Suppose we need HfTiTaVSi8 (Cm) with a mean nearest-neighbour distance of 2.487 Å, within 0.001 Å. Which strain along [010] under uniaxial stress achieves this? Calculations with PBEsol in VASP will tell. Calculations are available only at the following settings: -1, 0, +1 and +2 %.

We begin at +2 % and obtain 2.499 Å.

So far the result is too high. We know that stretching a crystal usually moves its atoms apart. Following that, the next run uses +1 % and yields 2.494 Å.

Fitting a straight line to the last two results puts the target at roughly −0.4 %. Running at 0 %, the nearest setting, gives 2.489 Å.

That step went the right way but not far enough, so the next run is at −1 %, further on. It gives 2.484 Å.

The settings −1 % and 0 % are neighbours, and the target of 2.487 Å lies between their results, yet neither result is close enough. The nearer one is 0 %, with 2.489 Å. A straight line between the two results reaches the target at about −0.4 %.

Gathered in one place, the runs of this exercise are listed below in the sequence in which they were made.

```
strain (%)	mean nearest-neighbour distance (Å)
2	2.499
1	2.494
0	2.489
-1	2.484
```